Calculations with r2SCAN in the unnamed plane-wave code are run on one candidate at a time to find which of 11 crystals that contain silver has a bulk modulus of 118.09 GPa, within 5.00 GPa. The table below shows the formation energy of every candidate, as known from earlier calculations.

```
candidate,structure,formation energy (eV/atom)
GaAg2BTeSe3,P1,-0.2672
Al3CuAg,P3m1,-0.0524
ZnAg2SnS4,I-4,-0.5180
KNa2AgO2,I4mm,-1.1052
ZrAg,P4/nmm,-0.1296
AgMo3,Pm-3n,0.4316
MgAg2,cubic Laves,-0.0514
ZnAg2SnS4,Pmn2_1,-0.5070
AlCuAg,P3m1,-0.0030
Cu2AgPt,I-4m2,-0.0150
Ni2AgSn,Heusler,0.0097
```

Among crystals that contain silver, earlier results indicate that a higher formation energy mostly goes with a higher bulk modulus, so the search was steered by the formation energy of each candidate. The search starts with KNa2AgO2, whose bulk modulus comes out at 42.59 GPa. To bring the value up, the search turns to ZnAg2SnS4 (I-4), which has a higher formation energy of -0.5180 eV/atom. Its result is 61.63 GPa. Being below the target, this calls for a higher formation energy. The next candidate is therefore ZrAg, whose formation energy of -0.1296 eV/atom leads to 115.16 GPa. That result matches the target of 118.09 GPa, so this crystal is the one that was sought.